## MoN (P6_3/mmc): setting the strain normal to the plane by biaxial strain in the (0001) plane

The question is which biaxial strain in the (0001) plane brings the strain normal to the plane of MoN (P6_3/mmc) to 0.5 %, within 0.1 %. Calculations with r2SCAN in the unnamed plane-wave code answer it. Runs are possible only at -1.6, -0.8, +0.8 and +1.6 %.

Starting at +1.6 % yields −0.9 %.

So far the result is too low. Since a crystal that is stretched in a plane usually gets thinner across it, the next setting is −0.8 %. It gave 0.5 %.

This meets the target of 0.5 % within the tolerance. The search stops after two runs.